This section determines the pressure for which LaCu4Pd (R3m) attains a change in volume per atom of -5.181 %, to within 0.300 %, using PET-OMat-S calculations in UPET. Runs can be carried out only at 3, 6, 9 and 12 GPa, so the answer has to be found among these settings.

The search begins at 12 GPa, where the result is -9.270 %.

The search began at one of the two extreme settings, and the value obtained there was too low. This leaves only the settings on a single side as options, and 6 GPa was run next. It gave -5.335 %.

This result lies close enough to the target, so no further runs are needed.